I want the share of Tl replaced by Sn at which the density of states near the Fermi level of Hf4Tl3 (P6/mmm) reaches 0.609 states/eV per atom, within 0.010 states/eV per atom. I calculate it with PBEsol in GPAW 26.7.0. The available settings are 0, 33.3, 66.7 and 100 %, and nothing in between.

At 66.7 % the result is 0.539 states/eV per atom.

Too low. One run does not show which way to go, so I try 100 %. It gives 0.614 states/eV per atom.

This is close enough to 0.609 states/eV per atom. The search ends after two runs.